We want to find the pressure at which InN (rock salt) has a mean nearest-neighbour distance of 2.3022 Å, with a tolerance of 0.0020 Å. To do this, we run PBEsol calculations in VASP at several settings. The calculations can only be run at the following settings: 0, 3, 6 and 12 GPa.

To start, we try 3 GPa, which gives 2.3125 Å.

The result so far is too high. Since pressure usually brings the atoms closer together, the next setting should lie on the side that corrects this, so we ran 6 GPa, which gave 2.3009 Å. At 6 GPa we get 2.3009 Å, close enough to 2.3022 Å, so the search ends after two runs.